**Protocol: finding a chosen effective hole mass within a set of crystals of space group Cm that contain sulfur**

Out of 9 crystals of space group Cm that contain sulfur we seek one whose effective hole mass is 0.6 mₑ to within 0.1 mₑ, computing the effective hole mass for one candidate at a time with PBEsol in VASP.

The minimum direct gap of each candidate is known from earlier calculations and is listed in the table below.

| candidate | minimum direct gap (eV) |
|---|---|
| MgZn3Hg2S6 | 0.898 |
| ZnCd5SeS5 | 0.988 |
| ZnHgS2 | 0.460 |
| Cd4Pb4SeS7 | 1.596 |
| Ta2BiPS4O4 | 2.297 |
| Ge3PbS4 | 1.058 |
| Zn5HgTe5S | 0.461 |
| Cd2TeS | 0.718 |
| LiLu4CuAg2S8 | 1.758 |

The choice of candidates is guided by a trend seen in earlier results for crystals of space group Cm that contain sulfur: where the minimum direct gap is larger, the effective hole mass is mostly larger as well. Starting with Ta2BiPS4O4, the calculated effective hole mass is 1.6 mₑ. The result lies above the target, which points to a smaller minimum direct gap. The next candidate is MgZn3Hg2S6, with 0.898 eV, and it gives 0.4 mₑ. Assuming a linear relation through the last two results, the target corresponds to a minimum direct gap of about 1.131 eV. The remaining candidate closest to this is Ge3PbS4, with a minimum direct gap of 1.058 eV, and it yields 0.3 mₑ. This runs against the rule of thumb: the result for Ge3PbS4 lies further from the target. The minimum direct gap is therefore not the only thing that matters, and the search proceeds. Because the last result falls short of the target, Cd4Pb4SeS7 is taken next for its larger minimum direct gap of 1.596 eV. Its result is 0.5 mₑ. With this the search is complete. This crystal meets the target of 0.6 mₑ within the tolerance.